I sought the pressure at which the volume per atom of TiAl3 (I4/mmm) reaches 14.950 Å³ within 0.050 Å³, using r2SCAN calculations in the unnamed plane-wave code. Calculations can be carried out only at the following settings: 0, 3, 6 and 9 GPa.

The first run, at 3 GPa, gave 15.264 Å³. The value obtained so far was too high. Since pressure lowers the volume per atom, I chose 9 GPa as the next setting, which gave 14.616 Å³. The last two runs, joined by a straight line, point to about 5.9 GPa. At 6 GPa, the closest available setting, I obtained 14.923 Å³. With this value inside the tolerance, I stopped the search after three runs in total.